The goal is a density of 11.848 g/cm³ for NiRu3 (Immm), within 0.009 g/cm³. We look for the pressure that gives it. The runs use PBEsol in GPAW. Nothing between the listed points is computed. The available settings are 0, 1.5, 3 and 4.5 GPa.

Start with 0 GPa. The value comes out at 11.727 g/cm³. The value came out too low. What we know is that pressure raises the density. So 3 GPa is the sensible next step. It gives 11.842 g/cm³. This meets the target 11.848 g/cm³ within the tolerance. No more runs are needed.